## Tuning the density of MgCdSn2O4 (Pm) through the pressure

Which pressure gives MgCdSn2O4 (Pm) a density of 5.476 g/cm³? We accept any result within 0.050 g/cm³. To find out, we run PBE+D3(BJ) calculations in VASP. Only the following settings can be chosen for a run: 0, 4, 8 and 12 GPa.

Our starting point is 8 GPa. There the calculation gives 6.229 g/cm³. The current value is too high. Here the physics helps, since pressure raises the density. The next setting is therefore 4 GPa. It gives 5.902 g/cm³. The last two runs define a straight line. That line hits the target near -1.2 GPa. We run at 0 GPa, the nearest setting, and obtain 5.501 g/cm³. We have hit the target within the tolerance. The search is over.